We looked for the strain along [110] under uniaxial stress that brings the volume per atom of GaNi3Hg2 (P4/mmm) to 14.611 Å³ (tolerance 0.004 Å³), calculating with PET-OMat-S in UPET. Only -0.75, 0, +0.75 and +1.5 % can be used as settings for the runs.

At 0 % the result is 14.585 Å³. Because stretching a crystal usually gives it more volume, a result that is too low calls for a move towards +0.75 %. That run gives 14.613 Å³. This is close enough to 14.611 Å³, and the search ends after two runs.